The aim is to find the strain along [100] under uniaxial stress at which the transverse strain of RuWN (P4/nmm) reaches −0.676 %, to within 0.070 %. This is answered with PET-OMat-S calculations in UPET. Only the settings -2.4, -1.2, +1.2 and +2.4 % are available for these runs.

Starting at +1.2 % yields −0.342 %.

It is known that a crystal that is stretched in one direction usually shrinks across it. With the present value too high, the search therefore moves to +2.4 %, which returns −0.662 %.

This is within tolerance of the target, so the search ends here.